## Selecting from crystals that contain gallium by band gap

Here the question is which of 11 crystals that contain gallium reaches a band gap of 1.2 eV, within 0.1 eV. The candidates are calculated with LDA in SIESTA 5.4.2, one at a time. Before these calculations, the structures had been relaxed with another method, r2SCAN.

Each candidate's mean atomic mass is known in advance. The values are as follows.

```
candidate      structure  mean atomic mass (u)
AlGa2SbAs2          P3m1                    73
GaP             wurtzite                    50
Al2GaSbAs2         I-4m2                    66
Ga2InAu2        P6_3/mmc                   130
Sr2AlGaSi2H2          Pm                    41
GaInP2              Amm2                    62
Ga4GeO8             C2/m                    37
Al3GaIn2As3P3         Cm                    58
Ga3In5Ni4          P-43m                    85
Ga2InB2Sb5           R3m                    88
Ga3AlN4               Cm                    37
```

Since earlier results for crystals that contain gallium show that a higher mean atomic mass mostly goes with a smaller band gap, we can use the mean atomic mass to guide the choice.

We begin with Ga2InAu2. Its band gap comes out as 0.0 eV. Below the target: a lower mean atomic mass is needed, and Ga2InB2Sb5, at 88 u, gives 0.0 eV. That is too low, so the next candidate should have a lower mean atomic mass: GaP, at 50 u. It gives 1.2 eV. Since the result lies within the tolerance of the target, this is the crystal we were searching for.